The aim of this search is to find the biaxial strain in the (001) plane at which the in-plane stress of VGa (Cmcm) reaches -2.020 GPa, within 0.400 GPa. Each run is an LDA calculation in GPAW. Runs are available only at the following settings: -1.5, -0.75, +0.75 and +1.5 %.

The first run, at -1.5 %, gives -4.113 GPa. Because more stretching needs more tensile stress, and the value so far is too low, the workflow moves to -0.75 %. This run gives -1.938 GPa.

The search is complete after two runs, because this value is within the tolerance. Interpolating the results gives about -0.778 % as the setting where exactly -2.020 GPa would be reached.